# Searching crystals that contain aluminium for a chosen minimum direct gap

The task is to find which of 12 crystals that contain aluminium has a minimum direct gap of 0.725 eV, within 0.080 eV. We shall calculate the minimum direct gap with rSCAN in GPAW, taking one candidate after another. The crystal structures used here had already been relaxed with r2SCAN, which is a different method. Before we start, here is the mean atomic mass of each candidate, which is known in advance.

```
candidate,structure,mean atomic mass (u)
TiMnAlPt,F-43m,81
Y2AlInN4,P3m1,47
Al2InAsP2,P3m1,51
NbAlO4,P-4m2,31
Sc3Al3Ga2As8,Cmm2,60
AlGaIn2As4,P-42m,78
Al5GaAs3P3,P3m1,44
AlAs,zinc blende,51
Al6GaSbAs6,Cm,57
Sc2AlGa3N6,P2/m,34
Al2BAs3,P3m1,48
Sc2AlInN4,P3m1,36
```

In earlier results for crystals that contain aluminium, the mean atomic mass and the minimum direct gap mostly move in opposite directions, with a higher mean atomic mass going with a smaller minimum direct gap. This tells us which candidate to pick.

The search starts with Al5GaAs3P3, for which we obtain 1.925 eV. That is too high, so we pick a crystal with a higher mean atomic mass: AlGaIn2As4, whose mean atomic mass is 78 u. It gives 0.711 eV. This is within the tolerance, so this crystal is the one we were looking for.